Target: a band gap of 4.43 eV for LaAlO3 (cubic perovskite), within 0.03 eV. Calculations with G0W0@PBE in ABINIT 10.8.3 search over biaxial strain in the (001) plane. Before these calculations, each structure was relaxed with PBEsol. Runs can be made at -2.25, -1.5, -0.75 and 0 % and at no other settings.

The first run, at 0 %, gives 4.62 eV. The first run used the extreme setting and gave a value that is too high, so only settings on one side remain. The next is -1.5 %, which gives 4.37 eV.

One side of the target is at -1.5 %, the other at 0 %. The run at -0.75 %, between them, gives 4.51 eV. No available setting hits 4.43 eV. The results for the neighbours -1.5 % and -0.75 % bracket it without either falling within tolerance. The best is -1.5 % at 4.37 eV. Linear interpolation estimates about -1.18 %.